Which of 12 crystals of four elements has a formation energy of -0.89 eV/atom, within 0.09 eV/atom? The formation energy is calculated for one candidate at a time. The calculations use PBE in Quantum ESPRESSO. Each candidate comes with a known mean atomic mass. The values are listed here.

```
candidate    structure  mean atomic mass (u)
Mn2Fe2Ni3Pd       Pmmm                  63.0
Zr2HfNi3Sn3       Imm2                  99.2
Ti2WMoSi8         C222                  50.0
Ga3InSbAs3        Amm2                  83.8
MnCo4W3P4           Pm                  80.5
SrLi2Ta2O7      I4/mmm                  47.9
Cd2Ni6HgPb3      P-6m2                 116.6
ZrNb2MoN4           Cm                  53.6
Al8Bi2SbAs5      I-42m                  70.6
Ga3In3WO12          R3                  48.9
LiNb2AgO6           R3                  39.7
Tl2SnPbI6       P4/mmm                 149.6
```

Earlier results cover crystals of four elements. In them, the formation energy is mostly higher where the mean atomic mass is higher. This helps decide which candidate to try. First comes Zr2HfNi3Sn3. Its result is -0.67 eV/atom. This lies above the target. A lower mean atomic mass should help. MnCo4W3P4 is taken next, with a mean atomic mass of 80.5 u. The result is -0.46 eV/atom. MnCo4W3P4 shows the limits of the guide. Its result is further from the target. The mean atomic mass does not explain everything. The search goes on. As the result is too high, Mn2Fe2Ni3Pd is chosen next, its mean atomic mass of 63.0 u being lower. It produces -0.03 eV/atom. Against the rule of thumb, Mn2Fe2Ni3Pd moved the result away from the target. The mean atomic mass is not the only factor. The search continues. To bring the value down I take LiNb2AgO6, whose mean atomic mass of 39.7 u is lower. It yields -2.18 eV/atom. A straight line through the last two results puts the target at a mean atomic mass of about 53.7 u. Among the crystals left, ZrNb2MoN4 comes nearest, at 53.6 u. It gives -0.94 eV/atom. This crystal meets the target of -0.89 eV/atom. The search is complete.